**Screening crystals of two elements by density**

Goal: find, among 12 crystals of two elements, a crystal whose density is within 0.300 g/cm³ of 3.897 g/cm³. The density of each candidate is calculated separately with SevenNet-l3i5 in SevenNet 0.13.0.

The mean atomic mass of each candidate is already known and listed below.

```json
[
  {"candidate": "Si9Sn", "structure": "I-4m2", "mean atomic mass (u)": 37.15},
  {"candidate": "SiC3", "structure": "P3m1", "mean atomic mass (u)": 16.03},
  {"candidate": "Si9Ge", "structure": "Cm", "mean atomic mass (u)": 32.54},
  {"candidate": "Ni3Sb", "structure": "Cu3Au type", "mean atomic mass (u)": 74.46},
  {"candidate": "NaZn13", "structure": "Fm-3c", "mean atomic mass (u)": 62.35},
  {"candidate": "Mn3Ga", "structure": "Fm-3m", "mean atomic mass (u)": 58.63},
  {"candidate": "NbMo", "structure": "CsCl type", "mean atomic mass (u)": 94.43},
  {"candidate": "RuSb2", "structure": "Pnnm", "mean atomic mass (u)": 114.86},
  {"candidate": "NiGe", "structure": "zinc blende", "mean atomic mass (u)": 65.66},
  {"candidate": "TiAl", "structure": "R-3m", "mean atomic mass (u)": 37.42},
  {"candidate": "LaAl3", "structure": "P6_3/mmc", "mean atomic mass (u)": 54.96},
  {"candidate": "CeO2", "structure": "fluorite", "mean atomic mass (u)": 57.37}
]
```

Earlier results for crystals of two elements show that those with a higher mean atomic mass mostly have a higher density. This guides the choice of candidates.

Candidate 1, NiGe, yields 5.935 g/cm³. Since the value is above the target, the next candidate has a lower mean atomic mass: TiAl at 37.42 u, giving 3.731 g/cm³. With this result the crystal in question is found, after two runs.